### Tuning the volume per atom of Si5Ge2Sn (P3m1) by pressure

At which pressure does Si5Ge2Sn (P3m1) reach a volume per atom of 22.5 Å³, within 0.1 Å³? We answer this with GFN1-xTB calculations in tblite. Any run has to use one of 0, 2, 4 and 6 GPa.

We start at 0 GPa and obtain 23.5 Å³. It is known that pressure lowers the volume per atom. As the current value is too high, the search moves to 2 GPa and obtains 23.0 Å³. Drawing a straight line through the last two points puts the target near 4.0 GPa. We run the closest available setting, 4 GPa, and get 22.5 Å³. Since this falls within the tolerance, no further run is needed.